## Finding the biaxial strain in the (001) plane that gives ZrO2 (P2_1/c) the wanted minimum direct gap

The target is a minimum direct gap of 4.247 eV for ZrO2 (P2_1/c), within 0.020 eV, and the setting to be found is the biaxial strain in the (001) plane. All runs use r2SCAN in VASP 6.6.1. The structures used here come from an earlier relaxation with PBEsol. Runs are possible at -3, -1.5, 0, +1.5 and +3 % and at no other setting.

A first run at +3 % gives 4.076 eV. The starting setting sat at the edge of what is available, and the value it produced is too low. That leaves only settings on one side. Running +1.5 % next gives 4.137 eV.

A straight line through the last two runs reaches the target at about -1.2 %. The nearest available setting is -1.5 %, which gives 4.257 eV. With this result inside the tolerance, the search for 4.247 eV is complete after three runs.

The runs discussed so far are summarized below, in the sequence in which they were performed.

| strain (%) | minimum direct gap (eV) |
|---|---|
| 3 | 4.076 |
| 1.5 | 4.137 |
| -1.5 | 4.257 |